Selecting among films that contain molybdenum by density of states near the Fermi level

We look among 12 films that contain molybdenum for one with a density of states near the Fermi level of 0.43 states/eV per atom, to within 0.04 states/eV per atom. Each candidate is calculated separately with PBE in VASP. Previous calculations provide the mean nearest-neighbour distance for every candidate:

```
candidate       crystal structure                     film  mean nearest-neighbour distance (Å)
WMo2(001)                    Fmmm                   13.4 Å                               2.6934
TaWMo(110)                   Fmm2                    3.9 Å                               2.5191
ReMoTe2S2(110)               Imm2                    5.1 Å                               2.4843
Ta2NbMo3(100)                   –  10 Å, Nb at the surface                               2.6989
NbMoCN(11-20)                P3m1                    7.3 Å                               2.0844
Nb2WMo2(101)               I4/mmm                    9.4 Å                               2.6551
TaNb2Mo2(100)                   –  13 Å, Ta at the surface                               2.7044
NbMo(100)                    Cmmm                    9.7 Å                               2.7059
HfMoC(11-20)                 P3m1                    4.7 Å                               2.0854
WMoC(010)                P2_12_12                    7.8 Å                               2.0913
W2Mo5(110)                   C2/m                   13.0 Å                               2.6511
AlMo3(010)                   Immm                    8.8 Å                               2.6446
```

Among films that contain molybdenum, a larger mean nearest-neighbour distance has mostly gone with a higher density of states near the Fermi level in earlier results, and this guides which candidate to try next.

The calculation for TaNb2Mo2(100), our first candidate, returns 0.87 states/eV per atom.

To bring the value down toward the target, we try a smaller mean nearest-neighbour distance. ReMoTe2S2(110), at 2.4843 Å, gives 0.40 states/eV per atom.

This crystal falls within the tolerance of the target, so the search ends with it.